The search seeks, among 10 crystals that contain platinum, one with a formation energy of -0.173 eV/atom to within 0.020 eV/atom, calculating each candidate in turn with PBE in SIESTA. For each candidate, the mean nearest-neighbour distance from earlier calculations is as follows.

```
candidate           mean nearest-neighbour distance (Å)
LiFeNiPt (Pmmm)                                  2.5140
Ti2NiPtSi4 (Pm)                                  2.4183
Ni2PdPtSi4 (Pm)                                  2.3565
CoPt3Si4 (Pm)                                    2.3811
InPt2Ir (P4/mmm)                                 2.8193
CuPt (R-3m)                                      2.6811
NiPd2PtSi2Ge2 (Pm)                               2.4471
CoNi4Pt3Si8 (Pm)                                 2.3334
Ga2Pt3Sb2 (C2/m)                                 2.5969
LiFePt2 (P4/mmm)                                 2.6342
```

The choice is guided by earlier results for crystals that contain platinum, in which the formation energy is mostly higher where the mean nearest-neighbour distance is larger.

For InPt2Ir, the first candidate, the formation energy comes out as -0.110 eV/atom. To lower the result, CuPt, with a smaller mean nearest-neighbour distance of 2.6811 Å, is calculated next: -0.148 eV/atom. A straight line through the last two results puts the target at a mean nearest-neighbour distance of about 2.5902 Å. Of those left, Ga2Pt3Sb2 comes nearest (2.5969 Å) and gives -0.427 eV/atom. From the last two results, a linear estimate gives a mean nearest-neighbour distance of about 2.6736 Å. The closest candidate left is LiFePt2 (2.6342 Å), which gives -0.385 eV/atom. No untried candidate has a mean nearest-neighbour distance between 2.6342 Å and 2.6811 Å, the interval in which the sought crystal is expected to lie according to the results so far and the rule guiding the search. The search therefore closed with CuPt as the closest case, at -0.148 eV/atom.